At which strain along [0001] under uniaxial stress does the transverse strain of ZrTaC2 (R-3m) come to -0.28 %, within 0.05 %? Calculations with MACE-MPA-0 in MACE answer the question. For this question, the data set offers runs at -2, -1, +1 and +2 % and nowhere else.

The first run, at -2 %, gives 0.54 %.

The value so far is too high. Since a crystal that is stretched in one direction usually shrinks across it, the search moves to -1 %, which gives 0.26 %.

A straight line through the last two runs reaches the target at about +0.9 %. The nearest available setting is +1 %, which gives -0.26 %.

This value falls within the tolerance of the target, so the search ends here after three runs.